Calculations with PET-MAD-S 1.6, carried out in UPET, were used to determine the biaxial strain in the (100) plane at which the volume per atom of Cu3SbS4 (I-42m) equals 19.61 Å³ within 0.02 Å³. Calculations are available only at the following settings: 0, +0.8, +1.6 and +2.4 %.

The run at 0 %, the first of the series, gives 19.37 Å³. As stretching a crystal usually gives it more volume, and the value obtained so far was too low, the search continued with +1.6 %. The result was 19.56 Å³. The direction was correct, but the target was not yet reached. At +2.4 %, the result is 19.65 Å³. The search ends without a match. Settings +1.6 % and +2.4 % are neighbours, and their results bracket 19.61 Å³, yet both fall outside the tolerance. Linear interpolation places the target at roughly +2.04 %. The nearest result is that of +2.4 %, namely 19.65 Å³.